## Finding the share of Sc replaced by Al that gives ScIr (CsCl type) a chosen entropy at 298 K

The goal is the share of Sc replaced by Al at which ScIr (CsCl type) has an entropy at 298 K of 30.07 J/(K·mol of atoms), to within 0.20 J/(K·mol of atoms). Each run uses PET-OMAD-S in UPET. The available settings are 0, 25, 50, 75 and 100 %. No others can be computed.

The first setting tried is 0 %. It yields 31.86 J/(K·mol of atoms). The result is too high, and the first run sat at the edge of the range. So only one direction is left. Running 50 % gives 28.70 J/(K·mol of atoms). A straight line through the last two results points to 28 %. The nearest setting we can use is 25 %. It gives 30.11 J/(K·mol of atoms). Close enough to the target of 30.07 J/(K·mol of atoms). The search ends after three runs.